**Selecting from crystals that contain iron by maximum zone-centre phonon frequency without LO shift**

This brief records a search among 9 crystals that contain iron for a maximum zone-centre phonon frequency without LO shift of 364 cm⁻¹ (tolerance 10 cm⁻¹). Each candidate is calculated in turn with UPET at the PET-OMat-S level.

Known values of mean atomic mass for the candidates are listed in the following table.

| candidate | mean atomic mass (u) |
|---|---|
| Fe5CoNi4 (C2/m) | 57.3 |
| MnFe3Co2Pt2 (Pmmm) | 91.3 |
| Sr2MnFeO6 (P4/mmm) | 38.2 |
| FeAuP (P-62m) | 94.6 |
| Fe3PdB2 (Fmm2) | 49.3 |
| GaFe2N (P2_1) | 48.9 |
| Zr2FeAu3 (R-3m) | 138.2 |
| Sc2Fe17C3 (R-3m) | 48.9 |
| Fe2Ni3Au3 (Pmmm) | 109.8 |

The selection is guided by a trend seen in earlier results for crystals that contain iron: those with a higher mean atomic mass tend to have a lower maximum zone-centre phonon frequency without LO shift. The first candidate is Fe5CoNi4, with a maximum zone-centre phonon frequency without LO shift of 283 cm⁻¹. The value lies below the target. Moving to a lower mean atomic mass, the next choice is Sr2MnFeO6 (mean atomic mass: 38.2 u), with the result 529 cm⁻¹. A linear estimate places the target at a mean atomic mass of about 51.0 u. The closest remaining choice, Fe3PdB2 with 49.3 u, returns 479 cm⁻¹. For the target of 364 cm⁻¹, the mean atomic mass should lie between 49.3 u and 57.3 u, according to the results obtained and the rule applied throughout the search. No untried candidate falls within that window, and the search therefore ends here without a result. The closest value, 283 cm⁻¹, was found for Fe5CoNi4.